Our goal is a mean nearest-neighbour distance of 2.085 Å, within 0.040 Å, among 16 crystals that contain aluminium. We compute the mean nearest-neighbour distance of one candidate after another with PET-OMAD-S in UPET.

For each candidate, the table gives the known mean atomic mass.

<table>
<tr><th>candidate</th><th>mean atomic mass (u)</th></tr>
<tr><td>AlAu3 (Cu3Au type)</td><td>154.47</td></tr>
<tr><td>Al3Cu (P6_3/mmc)</td><td>36.12</td></tr>
<tr><td>AlB2N3 (Cm)</td><td>15.10</td></tr>
<tr><td>Al2Ga2AsP3 (Cm)</td><td>45.16</td></tr>
<tr><td>AlIn2BAs4 (Cm)</td><td>70.89</td></tr>
<tr><td>Al6Cu2Ag (P2/m)</td><td>44.09</td></tr>
<tr><td>TiNbAl4CuRu (P-4m2)</td><td>51.66</td></tr>
<tr><td>AlGa3Te2S4 (Cm)</td><td>61.96</td></tr>
<tr><td>TiAl4W (Amm2)</td><td>56.61</td></tr>
<tr><td>Al5InN6 (Cm)</td><td>27.81</td></tr>
<tr><td>YAl3N4 (Pmmm)</td><td>28.23</td></tr>
<tr><td>AlIn4As5 (R3m)</td><td>86.09</td></tr>
<tr><td>Al3GaSb3P (Amm2)</td><td>68.37</td></tr>
<tr><td>Al3Sb2P (I4/mmm)</td><td>59.24</td></tr>
<tr><td>Al2O3 (C2/m)</td><td>20.39</td></tr>
<tr><td>Sc2AlGaN4 (C2/m)</td><td>30.33</td></tr>
</table>

For crystals that contain aluminium, earlier results link a higher mean atomic mass to a larger mean nearest-neighbour distance in most cases. We let this steer the search.

First we calculate Al2Ga2AsP3, which gives a mean nearest-neighbour distance of 2.372 Å. The value is too high. Next comes Al2O3, whose mean atomic mass of 20.39 u is lower, and it gives 1.793 Å. A straight line through the last two results puts the target at a mean atomic mass of about 32.88 u. Of the candidates left, Sc2AlGaN4 comes nearest (30.33 u), and it gives 2.121 Å. This crystal meets the requirement, and we end the search.